Our goal: tune the biaxial strain in the (0001) plane until the volume per atom of Li3Sb (P6_3/mmc) comes to 19.243 Å³, to within 0.070 Å³. Each run is an LDA calculation done in Quantum ESPRESSO. The list of possible settings is short: 0, +1.2, +2.4 and +3.6 %. Nothing outside that list can be run.

At 0 %, our first calculation comes out at 18.318 Å³.

Here the physics tells us where to go: stretching a crystal usually gives it more volume. Our value is too low, so we step to +2.4 % and get 19.198 Å³.

That falls within the tolerance, so we are done.